Candidates: 11 point defects in crystals that contain sulfur. Wanted: a change in volume per atom of 2.0 %, tolerance 0.1 %. The change in volume per atom is computed candidate by candidate with PBE+D3(BJ) in GPAW 26.7.0. Known distances to the site's neighbours from earlier calculations, listed by candidate:

```
candidate    crystal structure                                                                defect  mean distance to neighbours (Å)
Pt4TeSe5S2                  Cm                                                                25% As                            2.540
Mo4Te3Se2S3               P3m1                                            Sb-doped, cell of 36 atoms                            2.765
TaSn2SeS5                 P3m1                                            Br-doped, cell of 36 atoms                            2.807
Sn2SeS3                   P3m1                                            Br-doped, cell of 24 atoms                            2.867
ZrPdWS6                     Cm                                            Bi-doped, cell of 27 atoms                            2.952
WMo3S8                   P-6m2                                                              12.5% Br                            2.681
WMoSe2S2                 P-6m2                                             P-doped, cell of 24 atoms                            2.432
Sn4Se7S                   P3m1                                             I-doped, cell of 36 atoms                            3.077
WSeS                     P-3m1                                            As-doped, cell of 24 atoms                            2.529
GeSnSe3S                  P3m1  Bi-doped, −1.6% biaxial strain in the (0001) plane, cell of 24 atoms                            2.730
WMo3Se2S6                 Pmm2                                            Br-doped, cell of 24 atoms                            2.607
```

Known trend for point defects in crystals that contain sulfur: distance to the site's neighbours and change in volume per atom mostly rise together. The choice of candidates follows this. P-doped WMoSe2S2 is calculated first. It gives -0.9 %. The result is below the target. Br-doped Sn2SeS3 has a larger distance to the site's neighbours (2.867 Å) and is tried next. It gives 2.0 %. This is the crystal the search was for. The search ends.